### Finding the biaxial strain in the (100) plane that gives HfTi3N4 (Cmmm) a chosen volume per atom

For HfTi3N4 (Cmmm), what biaxial strain in the (100) plane gives a volume per atom of 10.33 Å³ within 0.02 Å³? Calculations with PET-OMat-S, done in UPET 0.3.1, will tell us. Keep in mind that the search is limited to the settings 0, +1, +2 and +3 %, because runs can only be carried out at these.

The first run, at +2 %, gives 10.46 Å³.

The result so far is too high. Since stretching a crystal usually gives it more volume, the next setting should lie on the side that corrects this, so we ran 0 %, which gave 10.19 Å³.

From a linear estimate based on the last two runs, about +1.0 % should reach the target. The closest setting available is +1 %, giving 10.32 Å³.

That is close enough to the target of 10.33 Å³, and no further runs were needed. In total the search took three runs.